At which biaxial strain in the (0001) plane does the volume per atom of CaMg14Nb (P-6m2) reach 23.414 Å³, within 0.060 Å³? We answer this with PET-OMat-S calculations in UPET 0.3.1. The setting must come from the list -1.6, -0.8, 0, +0.8 and +1.6 %, as these are the only values at which a run is possible.

We start the search at +1.6 %, which gives 23.684 Å³. So far the value is too high. Given that stretching a crystal usually gives it more volume, the search turns to 0 %, where the calculation yields 23.099 Å³. Drawing a straight line through the last two results, we expect the target at about +0.86 %. The nearest setting we can use is +0.8 %, which yields 23.390 Å³. The result is close enough to the target of 23.414 Å³, so no further run is needed.